## Which of the crystals of space group R3m that contain phosphorus has the volume per atom we need

The question was which of these 15 crystals of space group R3m that contain phosphorus reaches a volume per atom of 24.90 Å³, give or take 0.30 Å³. I worked through them one by one with r2SCAN+rVV10 in the unnamed plane-wave code.

For guidance I used the known mean atomic mass of each candidate, given in this table.

| candidate | mean atomic mass (u) |
|---|---|
| Al3GaInP5 | 42 |
| Ga5Sb3P2 | 78 |
| SiPbP2 | 74 |
| AlGa3As2P2 | 56 |
| Al3GaAs2P2 | 45 |
| Al5As3P2 | 42 |
| Al4SbAsP2 | 46 |
| AlGaAsP | 51 |
| In5As3P2 | 86 |
| AlInBiP | 95 |
| Al2AsP | 40 |
| Ga3B2P5 | 39 |
| In5Sb3P2 | 100 |
| Ga2AsP | 61 |
| Ga5As3P2 | 64 |

For crystals of space group R3m that contain phosphorus, previous results suggest that a higher mean atomic mass tends to mean a larger volume per atom, and I picked candidates accordingly.

I started with Al4SbAsP2, whose volume per atom came out at 23.01 Å³. As the last result was too low, the search moved to a higher mean atomic mass and took AlGa3As2P2 (56 u), giving 21.35 Å³. The result for AlGa3As2P2 moved away from the target, against the rule of thumb, so the mean atomic mass clearly isn't all that counts. I carried on with the search. As the last result was too low, the search moved to a higher mean atomic mass and took Ga5Sb3P2 (78 u), giving 25.01 Å³. That makes this the crystal I was after, matching 24.90 Å³ closely enough.